The target is an ionisation energy of 7.68 eV ± 0.07 eV. Among 13 films that contain gallium, candidates are calculated one by one using PBE0@PBE (GPAW 26.7.0). Geometries were taken from a preceding PBEsol relaxation.

The band gap of the candidates, known from previous calculations, is listed below.

| candidate | crystal structure | film | band gap (eV) |
|---|---|---|---|
| GaIn2P3(11-20) | P3m1 | 6.1 Å | 1.84 |
| GaInO3(100) | C2/m | 19.1 Å | 4.10 |
| GaP(110) | zinc blende | 11.5 Å | 2.41 |
| GaInS3(11-20) | R3c | 9.5 Å | 2.64 |
| LiGaS2(11-20) | P3m1 | 3.8 Å | 5.06 |
| Ga2Se3(010) | Cc | 5.8 Å | 2.99 |
| AlGaIn3As5(010) | Cm | 8.4 Å | 2.25 |
| Ga3AsP2(010) | Cm | 5.8 Å | 1.63 |
| GaAl3N4(100) | Pmn2_1 | 7.8 Å | 4.46 |
| Li3Al2GaO6(100) | C2/m | 13.0 Å | 4.91 |
| GaIn3N4(10-10) | – | 12 Å, Ga at the surface | 1.47 |
| GaIn2As2P(010) | Cm | 4.2 Å | 2.97 |
| GaAlN2(010) | Pmc2_1 | 16.3 Å | 4.39 |

Earlier results for films that contain gallium show that a larger band gap mostly accompanies a higher ionisation energy. This trend guides the choice of candidates. The first calculation, for GaIn2As2P(010), yields 5.97 eV. The last value lies below the target. Moving to a larger band gap, LiGaS2(11-20) (5.06 eV) is calculated, and 7.72 eV is obtained. This is the crystal that was sought, and the search ends.